The pressure at which the product of resistivity and mean free path of NiB (Cmcm) reaches 11.01 ×10⁻¹⁶ Ω m², within 0.02 ×10⁻¹⁶ Ω m², is sought by calculations with PBEsol in the unnamed plane-wave code. Runs are restricted to 0, 3, 6, 9 and 12 GPa.

The search is started at 0 GPa, where 11.07 ×10⁻¹⁶ Ω m² is obtained. The first run was made at one end of the available settings, and its value was too high. Only settings on one side remain, so 6 GPa was run next. It gave 10.90 ×10⁻¹⁶ Ω m². A straight-line estimate through the last two points gives about 2.1 GPa. The nearest available setting is 3 GPa, and it yields 11.02 ×10⁻¹⁶ Ω m². The result is close enough to 11.01 ×10⁻¹⁶ Ω m², so the search is ended. In total, three runs were made.